Which of 14 crystals of space group I-42m has a band gap of 1.48 eV, within 0.10 eV? The band gap is calculated with PBEsol in VASP 6.6.1, one candidate at a time.

Known values of the formation energy, from earlier calculations, for each candidate:

| candidate | formation energy (eV/atom) |
|---|---|
| RbLaSn2O6 | −2.173 |
| NaMg2AlSe4 | −1.094 |
| KTl2AsO4 | −1.240 |
| Zn2Al2Pd5Pt7 | −0.499 |
| LiScRu2O6 | −1.666 |
| ZnIn2Te4 | −0.316 |
| BaAg2GeSe4 | −0.693 |
| SrSc2ZrO6 | −3.304 |
| Tl2NiPbTe4 | −0.085 |
| In4SbAsP2 | −0.141 |
| In4SbAs2P | −0.155 |
| AlCd2AuSe4 | −0.499 |
| Na2CdSnTe4 | −0.495 |
| NaLaHf2O6 | −3.364 |

Guiding the choice is a trend from earlier results for crystals of space group I-42m: those with a higher formation energy mostly have a smaller band gap.

First up: Tl2NiPbTe4, with a band gap of 0.00 eV.

That is too low, so a crystal with a lower formation energy is next: KTl2AsO4, whose formation energy is −1.240 eV/atom. It gives 0.56 eV.

Linear estimate: a formation energy near −3.137 eV/atom. The closest remaining candidate is SrSc2ZrO6 at −3.304 eV/atom, which yields 2.83 eV.

From the last two results, a straight line points to a formation energy near −2.077 eV/atom. Running RbLaSn2O6, at −2.173 eV/atom, gives 1.49 eV.

That matches the target of 1.48 eV, so this is the crystal the search was looking for. Total: four runs.